### A worked example: biaxial strain in the (110) plane and the mean nearest-neighbour distance of TiN (rock salt)

The task is to find the biaxial strain in the (110) plane at which TiN (rock salt) has a mean nearest-neighbour distance of 2.103 Å. A result within 0.002 Å counts. We use PBE in VASP. Runs are possible at -1, 0, +1 and +2 %, and at no other setting.

The first run is at 0 %. It gives 2.125 Å.

So far the value is too high. Since stretching a crystal usually moves its atoms apart, the search moves to −1 %. That run gives 2.103 Å.

This is close enough to the target of 2.103 Å. We stop here.